**Control of the biaxial strain in the (10-10) plane to set the mean nearest-neighbour distance of Ta2NbN3 (P-6)**

The target is a mean nearest-neighbour distance of 2.0712 Å ± 0.0007 Å for Ta2NbN3 (P-6). The biaxial strain in the (10-10) plane is varied and each setting is evaluated with PET-OMAD-S in UPET. Calculations are available only at the following settings: -1, -0.5, 0, +0.5 and +1 %.

An initial run at 0 % gives 2.0772 Å.

The current value is too high. Since stretching a crystal usually moves its atoms apart, the next run uses −0.5 % and gives 2.0736 Å.

The linear estimate is −0.83 %. The nearest setting, −1 %, is calculated next and gives 2.0699 Å.

No setting meets the tolerance. The target of 2.0712 Å lies between the results for −1 % and −0.5 %, which are neighbouring settings, but neither result is close enough. The closest is −1 %, at 2.0699 Å. Linear interpolation between the two places the target at about −0.82 %.